I sought the biaxial strain in the (001) plane at which the band gap of In2ICl (Amm2) reaches 1.55 eV within 0.01 eV, using HSE06 calculations in PySCF. I took the crystal structures from earlier relaxations performed with rVV10. Calculations can be carried out only at the following settings: 0, +1.2, +2.4 and +3.6 %.

The first run, at 0 %, gave 1.52 eV. My first run, at an end of the range of settings, fell short of the target. With every remaining setting on one side of it, I continued with +1.2 % and obtained 1.59 eV. No available setting reached the target. The neighbouring settings 0 % and +1.2 % gave results on either side of 1.55 eV, but neither fell within the tolerance. The closer of the two was 0 %, with 1.52 eV, and a linear interpolation between them places the target at about +0.5 %.